The task is to find, among 10 crystals that contain cadmium, one whose effective electron mass equals 0.214 mₑ within 0.008 mₑ. Calculations with LDA in CP2K 2026.2 are done one candidate at a time. The crystal structures had been relaxed beforehand with PBE. Each candidate's band gap is available from earlier calculations. These values appear in the table that follows.

```
candidate   structure  band gap (eV)
ZnCdSn2O4          Pm           0.65
Cd2SeS           P3m1           0.34
ZnCdSn2O6          R3           0.86
Ca2ZnCdO4          Pm           1.36
MgZn2CdO4          Cm           0.67
Ca2Zn2CdO5        R3m           0.86
MgZnCdO3           Cm           0.61
Mg2ZnCdO4          Pm           1.01
MgZn2CdO4        P3m1           0.31
Mg3Zn2CdO6       P3m1           0.70
```

Among crystals that contain cadmium, a larger band gap mostly goes with a larger effective electron mass. We use this to guide the search. We begin with Ca2ZnCdO4. The result is 0.320 mₑ. Too high. We move to a smaller band gap and select ZnCdSn2O6, with 0.86 eV. There the value is 0.143 mₑ. Drawing a straight line through the last two points, we expect the target at a band gap of roughly 1.06 eV. We take Mg2ZnCdO4 (1.01 eV), the nearest remaining. The result is 0.218 mₑ. The search is complete after three runs. This is the crystal sought.